Biaxial strain in the (010) plane as a means to set the band gap of CaZn2CdO4 (Amm2)

G0W0@PBE calculations with VASP 6.6.1 locate the biaxial strain in the (010) plane giving CaZn2CdO4 (Amm2) a band gap of 1.65 eV (tolerance 0.02 eV). The calculations use structures previously relaxed with PBEsol. The accessible settings are restricted to -1.5, 0, +1.5 and +3 %.

The run at 0 % returns 1.77 eV. Since the result is too high and a single run fixes no direction, -1.5 % is tried next and gives 1.81 eV. The step went the wrong way, so +3 %, on the other side, follows. It gives 1.51 eV. A straight line through the last two runs reaches the target at about +0.9 %. The nearest available setting, +1.5 %, gives 1.65 eV. The result lies within tolerance, so the search stops after four runs.